The aim is to find the biaxial strain in the (0001) plane at which MoS2 (P6_3/mmc) has a band gap of 1.060 eV, within 0.008 eV. The runs use r2SCAN in Quantum ESPRESSO. All structures were first relaxed with PBE+D3(BJ). The values were then calculated on these structures. Calculations are available only at -4.5, -3, -1.5 and 0 %.

At 0 %, the first result is 0.890 eV. A result that is too low at an extreme setting leaves settings on one side only. The search therefore continued with -3 %. This run gave 0.989 eV. A straight line through the last two runs reaches the target at about -5.2 %. The nearest available setting is -4.5 %. It gives 1.058 eV. This is close enough to the target. The search took three runs in all.